### The biaxial strain in the (0001) plane that gives Ni4CuAuSn2 (R-3m) a chosen mean nearest-neighbour distance

This entry finds the biaxial strain in the (0001) plane at which the mean nearest-neighbour distance of Ni4CuAuSn2 (R-3m) reaches 2.505 Å, within 0.002 Å. Calculations with PBEsol in GPAW 26.7.0 supply each value. Runs are possible at 0, +1.5, +3 and +4.5 % only.

At 0 %, the first calculation gives 2.532 Å.
The first result, from a setting at the end of the range, lies above the target. The remaining settings all lie on one side, and the search picks +1.5 % from them. This run returns 2.520 Å.
A straight line through the last two runs reaches the target at about +3.4 %. The nearest available setting is +3 %, and it gives 2.506 Å.
This result is close enough to 2.505 Å, and the search ends after three runs.